This section describes a search among 14 films that contain oxygen for an electron affinity of 3.1 eV, with a tolerance of 0.1 eV. Calculations are performed with optB86b-vdW in VASP, one candidate at a time. Relaxed structures from r2SCAN served as input for the calculations reported here. For each candidate, the band gap obtained in earlier calculations is shown below.

| candidate | crystal structure | film | band gap (eV) |
|---|---|---|---|
| TaInO4(001) | P2/c | 10.3 Å | 2.752 |
| Li2MgZrO4(100) | I-4m2 | 10.5 Å | 3.090 |
| BaO2(001) | I4/mmm | 10.1 Å | 2.483 |
| SrWO4(001) | I4_1/a | 11.8 Å | 4.270 |
| PbO2(110) | rutile | 7.1 Å | 0.359 |
| TiO2(001) | Pnma | 18.0 Å | 2.575 |
| Ta2O5(001) | C2/c | 5.4 Å | 2.728 |
| Na3PN2O6(010) | Imm2 | 15.7 Å | 2.364 |
| PbHBrO(100) | Pnma | 10.9 Å | 2.791 |
| WSnO4(110) | I4_1md | 9.5 Å | 1.891 |
| KClO3(11-20) | R3m | 17.1 Å | 5.021 |
| PaYO4(110) | I4_1/amd | 7.5 Å | 2.900 |
| BiVO4(001) | I4_1/a | 8.7 Å | 1.986 |
| Ge2N2O(110) | Cmc2_1 | 19.7 Å | 2.198 |

Candidates are selected using a trend found in earlier results for films that contain oxygen: those with a larger band gap mostly have a smaller electron affinity. A first calculation is made for PbO2(110), yielding 7.4 eV. The last result exceeds the target. A candidate with a larger band gap is therefore calculated: PaYO4(110) (2.900 eV), which yields 2.2 eV. Drawing a straight line through the last two points, the target should sit near a band gap of 2.460 eV. BaO2(001) is nearest among those left, with 2.483 eV, and comes out at 2.1 eV. Contrary to expectation, BaO2(001) gives a value further from the target. This indicates that the band gap is not all that counts, and further candidates are considered. A smaller band gap is sought in the next candidate because the last result lies below the target. This leads to WSnO4(110), with 1.891 eV, which gives 4.4 eV. A linear estimate from the last two results places the target near a band gap of 2.226 eV. The closest remaining candidate is Ge2N2O(110), at 2.198 eV, which yields 4.5 eV. The result for Ge2N2O(110) moved away from the target, contrary to the rule of thumb, which shows that the band gap is not the only factor. The search is continued. A larger band gap is sought in the next candidate because the last result lies above the target. This leads to Na3PN2O6(010), with 2.364 eV, which gives 3.1 eV. The target is thereby met within the tolerance, and this crystal is taken as the one looked for.